# Finding a chosen bulk modulus in one of the crystals that contain lanthanum

The task is to find a crystal with a bulk modulus of 74.3 GPa, within 5.0 GPa, among 13 crystals that contain lanthanum. Calculations run one by one with SevenNet-0 in SevenNet. The following table gives the volume per atom of each candidate. All values come from earlier calculations.

```
candidate          structure  volume per atom (Å³)
LaCuO3      cubic perovskite                  11.6
La2SiGe                 Amm2                  26.4
LaCrO3              P6_3/mmc                  14.6
LaLuCu2O4               C2/m                  16.4
LaYNi2O6              P4/mmm                  11.1
La2NbCrGe6             P-3m1                  20.2
LaScAl4                 Pmma                  20.4
La2TiBiO6                 R3                  16.2
Li3LaSeC                P3m1                  16.0
La2AlInO6                R-3                  12.8
La2ScAlO6              Fm-3m                  12.2
LaHfFe4Si4              C2/m                  14.7
LaTaSi2O8              I-4m2                  12.1
```

For crystals that contain lanthanum, earlier results link volume per atom and bulk modulus. A larger volume per atom mostly means a lower bulk modulus. The next candidate is chosen on that basis.

Starting candidate: LaCuO3, with 177.5 GPa. Too high. So the next pick has a larger volume per atom. LaScAl4, with 20.4 Å³, gives 76.7 GPa. This is the crystal the search was for. The search ends.